Among 11 crystals of space group R3m, one with a volume per atom of 12.23 Å³ (tolerance 0.50 Å³) is sought. Each candidate is calculated in turn at the MACE-MPA-0 level in MACE. For all candidates the mean atomic mass is available in advance:

\begin{tabular}{lr}
\hline
candidate & mean atomic mass (u) \\
\hline
MgAu2Sn2Pb & 143.81 \\
MgHfTiPbO6 & 55.39 \\
GaIn3P4 & 67.26 \\
Mg2Zn2SnO5 & 37.81 \\
AlB3N4 & 14.43 \\
ScTlTeSe & 113.98 \\
B4As3N & 35.25 \\
Si8Ge5C & 42.85 \\
SiSn2C & 69.38 \\
YInSeO & 74.67 \\
Co2Cu4Pt & 81.02 \\
\hline
\end{tabular}

The selection uses a trend from earlier results for crystals of space group R3m: where the mean atomic mass is higher, the volume per atom is mostly larger.

1. MgAu2Sn2Pb is calculated first and gives 25.57 Å³.
2. Too high. Moving to a lower mean atomic mass, the next run is YInSeO (mean atomic mass 74.67 u), with a result of 23.46 Å³.
3. The result exceeds the target. The next candidate has a lower mean atomic mass: AlB3N4 (14.43 u), which gives 7.09 Å³.
4. The linear estimate is a mean atomic mass of about 33.34 u. Among the candidates not yet calculated, B4As3N is closest with 35.25 u. It gives 12.22 Å³.

With this result the target of 12.23 Å³ is met. This is the crystal sought.